Which of 14 crystals of three elements has a volume per atom of 25.675 Å³, to within 1.000 Å³? We calculate the volume per atom for one candidate at a time, using PET-MAD-S 1.6 in UPET.

For every candidate we already know the mean atomic mass, as shown in the following table.

| candidate | structure | mean atomic mass (u) |
|---|---|---|
| HfTiO4 | P-42_1m | 48 |
| MgSn2As2 | R-3m | 82 |
| W3Si4Ge2 | Fmm2 | 90 |
| GeSn6Pb9 | R3m | 166 |
| In5As4P | Imm2 | 90 |
| SiGe3Sn2 | P3m1 | 81 |
| CaAgSb | Pnma | 90 |
| AgGaS2 | I-42d | 60 |
| GaIn2N3 | I4/mmm | 57 |
| V2CdO6 | C2/m | 34 |
| KSnSb | P6_3mc | 93 |
| GaInP2 | R-3m | 62 |
| NbRhO4 | I4_1md | 43 |
| Pb3TeSe2 | C2/c | 151 |

Earlier results for crystals of three elements show that those with a higher mean atomic mass mostly have a larger volume per atom. We use this to guide our choice. The first candidate is GaIn2N3. Its volume per atom comes out as 11.632 Å³. That is too low, so we pick a crystal with a higher mean atomic mass: KSnSb, whose mean atomic mass is 93 u. It gives 36.535 Å³. The last two results define a straight line that reaches the target at a mean atomic mass of about 77 u. SiGe3Sn2, with 81 u, is the closest of the remaining crystals, and it gives 26.380 Å³. That falls within the tolerance, so the search among the crystals is complete.